## Finding a target effective hole mass among crystals that contain aluminium

Which of these 11 crystals that contain aluminium reaches an effective hole mass of 0.29 mₑ, to within 0.05 mₑ? Candidates were calculated one by one, PW91 in SIESTA. Structures were not relaxed at this level but taken from a PBE relaxation.

Each candidate already has a calculated minimum direct gap from earlier work. These are the values:

\begin{tabular}{lr}
\hline
candidate & minimum direct gap (eV) \\
\hline
AlGa4As5 (Cm) & 0.46 \\
HfAl2PbO6 (Imm2) & 3.38 \\
BaZrAl2O6 (R32) & 3.07 \\
Al5Ga2BN8 (P3m1) & 3.03 \\
BaHfAl2O6 (Imm2) & 3.87 \\
AlAsO3 (R3m) & 4.50 \\
CaHfAl2O6 (Imm2) & 4.15 \\
AlInCdO4 (R3m) & 1.05 \\
AlGa5In2N8 (P3m1) & 0.61 \\
ScAlInN3 (P3m1) & 2.25 \\
AlGa2As3 (Cm) & 0.56 \\
\hline
\end{tabular}

In crystals that contain aluminium, the minimum direct gap and effective hole mass have mostly moved together in earlier results: a larger minimum direct gap, a larger effective hole mass. That is used to pick the next candidate. The calculated effective hole mass of AlGa2As3, the first candidate, is 0.10 mₑ. Since the value is too low, a larger minimum direct gap is needed. AlInCdO4, with 1.05 eV, gives 2.98 mₑ. A linear estimate through the last two runs gives about 0.59 eV in minimum direct gap. The closest candidate not yet run is AlGa5In2N8, at 0.61 eV. It gives 0.54 mₑ. Nothing found. Going by the data collected and the rule the search follows, the window for minimum direct gap is 0.56 eV to 0.61 eV, and no remaining candidate sits inside it. The nearest value came from AlGa2As3: 0.10 mₑ.